For La2ScAlO6 (R-3), the strain along [0001] under uniaxial stress is to be found at which the minimum direct gap comes to 4.28 eV ± 0.03 eV. Each setting is calculated with PBEsol in VASP 6.6.1. Within this protocol, a run can be made at each of -4.5, -3, -1.5 and 0 %, and at no setting outside this list.

Starting at 0 %, the result is 4.43 eV.

The value obtained at the extreme setting used first is too high. This leaves only the settings on one side to be examined, beginning with −3 %, for which the calculation gives 4.18 eV.

A linear estimate from the last two points puts the target near −1.8 %, so the run is made at −1.5 %, the closest setting available, and gives 4.35 eV.

The target of 4.28 eV is bracketed by the neighbouring settings −3 % and −1.5 %, but it is reached by neither of them within the tolerance. The smaller deviation belongs to −1.5 %, with 4.35 eV. Drawing a straight line between the two results, the target would lie at about −2.1 %.